Crystals of space group P-4m2 that contain silver with a chosen lattice parameter a

The aim is to find, among 14 crystals of space group P-4m2 that contain silver, a crystal whose lattice parameter a is 3.79 Å, to within 0.05 Å. Candidates are calculated one after the other using PBEsol in SIESTA. Below is the mean atomic mass of each candidate, known beforehand.

\begin{tabular}{lr}
\hline
candidate & mean atomic mass (u) \\
\hline
CuAgBr2 & 82.81 \\
AgInTe2 & 119.47 \\
Cu7Ag2Pt3 & 103.82 \\
Cu7Ag2Au3 & 104.29 \\
Cu7Ag2Pd3 & 81.65 \\
Ga3AgAs2Te2 & 90.26 \\
La2InAgSb4 & 123.44 \\
In2Ag2SnSb & 114.31 \\
AgBi3As2Te2 & 142.48 \\
Cd3Cu7Ag2 & 83.15 \\
CuAgI2 & 106.30 \\
In3AgAs2Te2 & 107.17 \\
CuAgCl2 & 60.58 \\
Sc3AgAs2Te2 & 80.97 \\
\hline
\end{tabular}

For crystals of space group P-4m2 that contain silver, earlier results point to a simple pattern: the mean atomic mass and the lattice parameter a tend to rise together. A higher mean atomic mass mostly means a larger lattice parameter a, and the choice follows from that.

Starting with In3AgAs2Te2, the calculation gives 4.42 Å. That is too high, so the next candidate has a lower mean atomic mass: Cu7Ag2Pd3, with 81.65 u. It gives 3.71 Å. From a straight line through the last two points, the target corresponds to a mean atomic mass of roughly 84.53 u. Among the remaining crystals, Cd3Cu7Ag2 with 83.15 u comes closest. It gives 3.82 Å. This is the crystal that was being looked for, so the search ends here.